TaAs (CsCl type): finding the pressure that gives the wanted shortest interatomic distance

Goal for TaAs (CsCl type): find the pressure that gives a shortest interatomic distance of 2.740 Å, to within 0.002 Å. Runs are done in the unnamed plane-wave code at the PBEsol level. Calculations are limited to -1, 0, 0.3, 0.7, 3, 5, 7.5 and 10 GPa.

First run at 0.7 GPa: 2.749 Å. Current value too high. As pressure usually brings the atoms closer together, 10 GPa is the setting to try now. It gives 2.710 Å. Drawing a straight line through the two latest results points to roughly 2.85 GPa. At 3 GPa, the nearest setting, the value is 2.739 Å. Done after three runs. The setting 3 GPa gives 2.739 Å.